### Selecting one of the crystals of space group P6_3/mmc that contain oxygen by its elastic constant C11

The question is which of 13 crystals of space group P6_3/mmc that contain oxygen has an elastic constant C11 of 159.4 GPa, within 5.0 GPa. The elastic constant C11 was calculated for one candidate at a time, with PBE in VASP. Earlier calculations provide the formation energy for every candidate, as shown in the following table.

```
candidate	formation energy (eV/atom)
YGaO3	-2.73
Cs3ClO	-1.39
In2Cd2O5	-1.28
GaAuO2	-1.16
Mg2In2O5	-1.99
GaCuO2	-1.32
Zn2In2O5	-1.44
GaInO3	-1.71
ScInO3	-2.50
GaBiO3	-1.43
NaNbO2	-2.26
AlInO3	-2.27
InCuO2	-1.14
```

Earlier results for crystals of space group P6_3/mmc that contain oxygen show that those with a higher formation energy mostly have a lower elastic constant C11, and this is used to guide the choice of candidates.

1. Starting with Mg2In2O5, the result is 198.8 GPa.
2. Since the result is above the target, I chose a crystal with a higher formation energy, namely GaInO3 (-1.71 eV/atom), which gave 256.4 GPa.
3. The rule of thumb failed for GaInO3, whose result lies further from the target. Clearly the formation energy is not the only influence. Since the result is above the target, I chose a crystal with a higher formation energy, namely InCuO2 (-1.14 eV/atom), which gave 162.8 GPa.

This crystal is accordingly the one that was being looked for, and no further candidates need to be examined.